Here the goal is a minimum direct gap of 0.57 eV, to within 0.09 eV, and the candidates are 13 crystals of space group Pmn2_1. Using rev-vdW-DF2 in Quantum ESPRESSO 7.5, we calculate them one at a time.

We can start from earlier results, which give the following values of formation energy for the candidates.

| candidate | formation energy (eV/atom) |
|---|---|
| W2TeSe3 | −0.41 |
| Ge2NF | −0.69 |
| GePbPBr | −0.43 |
| Mo2Se3S | −0.77 |
| MgPbF4 | −2.91 |
| GeSnPCl | −0.35 |
| SiSnSe2F2 | −1.31 |
| SrSiS2F2 | −2.10 |
| Ge2BrN | −0.18 |
| Mo2Te3Se | −0.32 |
| CdSe4S | 0.01 |
| SnPbTe2 | −0.35 |
| SnPbTeSe | −0.40 |

Earlier results for crystals of space group Pmn2_1 offer a useful guide: those with a higher formation energy mostly have a smaller minimum direct gap.

The first candidate is SrSiS2F2, with a minimum direct gap of 2.67 eV. The result is above the target, so we turn to a crystal with a higher formation energy, namely Ge2NF (−0.69 eV/atom), which gives 0.89 eV. The linear estimate from the last two results is a formation energy of about −0.44 eV/atom. That makes GePbPBr, with −0.43 eV/atom, the nearest remaining match, and it gives 1.02 eV. The result for GePbPBr moved away from the target, against the rule of thumb, so the formation energy is not all that counts. The search goes on. Since the result exceeds the target, the next candidate has a higher formation energy. We take Ge2BrN (−0.18 eV/atom) and find 1.08 eV. Contrary to the rule of thumb, Ge2BrN takes us further from the target. The formation energy is clearly not the whole story, but the search continues. Since the value exceeds the target, we move to a higher formation energy and take CdSe4S, whose formation energy is 0.01 eV/atom. The result is 0.53 eV. After five runs, CdSe4S hits the target with 0.53 eV.